We look for a crystal with a lattice thermal conductivity at 300 K of 29.6 W/(m K), give or take 1.0 W/(m K), among 12 crystals that contain antimony. The lattice thermal conductivity at 300 K is computed for one candidate after another, with PET-OMat-S+D3(BJ) in UPET 0.3.1.

For each candidate, the transverse speed of sound from earlier calculations is as follows.

| candidate | structure | transverse speed of sound (km/s) |
|---|---|---|
| CsZnSb | P-6m2 | 1.9 |
| Al2InSbP2 | Imm2 | 2.8 |
| In4SbP3 | P-43m | 2.3 |
| CsMgSb | P4/nmm | 1.7 |
| Ga4In2Sb3As3 | P3m1 | 2.3 |
| TaFeSb | half-Heusler | 2.8 |
| Al7Sb3As4 | R3m | 2.9 |
| Ga7Sb3As4 | R3m | 2.5 |
| Ga5InSb6 | P3m1 | 2.1 |
| AlSb | zinc blende | 2.6 |
| Al4Sb2AsP | I-42m | 3.0 |
| AlGaIn2Sb4 | P-4m2 | 2.0 |

For crystals that contain antimony, earlier calculations suggest that the transverse speed of sound and the lattice thermal conductivity at 300 K tend to rise together: a higher transverse speed of sound mostly means a higher lattice thermal conductivity at 300 K. That guides which candidate to try.

The first candidate is TaFeSb, and its lattice thermal conductivity at 300 K comes out as 27.3 W/(m K).

Below the target. Al7Sb3As4 has a higher transverse speed of sound, 2.9 km/s, and gives 21.4 W/(m K).

This time the rule of thumb did not hold: Al7Sb3As4 took us further from the target. So the transverse speed of sound is not all that matters here. The search goes on. Since the result was too low, the next candidate needed a higher transverse speed of sound. I chose Al4Sb2AsP, with 3.0 km/s, and got 29.6 W/(m K).

That fits the target of 29.6 W/(m K), so this crystal is the answer.